For Sn4Se3S5 (R3m), the share of Se replaced by Te is varied until the Young's modulus comes within 0.90 GPa of 59.65 GPa, with each setting calculated in UPET 0.3.1 at the PET-OMat-S level. Only the settings 0, 33.3, 66.7 and 100 % are available for runs.

A first calculation at 66.7 % yields 47.47 GPa.
Because a single run gives no indication of how the setting should be changed to raise the value, a second run is performed at 0 %. The result is 59.40 GPa.
The target is thereby met within the tolerance, so no further runs are made.